For SrTiO3 (I4/m), we vary the biaxial strain in the (001) plane and calculate the minimum direct gap with PBEsol in Quantum ESPRESSO 7.5 until it meets 2.84 eV, within 0.01 eV. Only the settings -2, -1, 0, +1 and +2 % are available for runs.

A first run at 0 % returns 2.95 eV.

The value lies above the target. A single run gives no direction, so we try -2 % next and obtain 2.84 eV. After two runs, the setting -2 % gives 2.84 eV and so meets the target.